## Matching a target density among crystals that contain fluorine

The search covers 8 crystals that contain fluorine. The goal is a density of 4.41 g/cm³, within 0.09 g/cm³. Each candidate is calculated in turn with WC in Quantum ESPRESSO. For all candidates the mean atomic mass is known in advance.

| candidate | structure | mean atomic mass (u) |
|---|---|---|
| NaAgBrF | R3m | 57.44 |
| CdF2 | fluorite | 50.14 |
| Cs2RbAgF6 | Fm-3m | 57.31 |
| CsCaF3 | cubic perovskite | 46.00 |
| KCdF3 | cubic perovskite | 41.70 |
| Nb4TlO5F | P4/mmm | 61.36 |
| CaF2 | fluorite | 26.02 |
| BaF2 | fluorite | 58.44 |

In crystals that contain fluorine, mean atomic mass and density mostly rise together, according to earlier results. So a higher mean atomic mass points to a higher density. This guides the choice.

The first calculation, for CaF2, gives 3.25 g/cm³. The result is below the target, so a crystal with a higher mean atomic mass comes next. This is KCdF3, with 41.70 u. Its result is 4.07 g/cm³. Joining the last two results with a straight line gives a target mean atomic mass of about 48.20 u. Next is CdF2, the closest left at 50.14 u. It gives 6.36 g/cm³. A linear estimate from the last two results gives a mean atomic mass of about 42.95 u. The nearest remaining candidate is CsCaF3, with 46.00 u. Its result is 4.21 g/cm³. Nothing was found in four runs. By the search rule and the results so far, the mean atomic mass of the wanted crystal lies between 46.00 u and 50.14 u. No candidate left to try falls there. The closest was CsCaF3's, 4.21 g/cm³.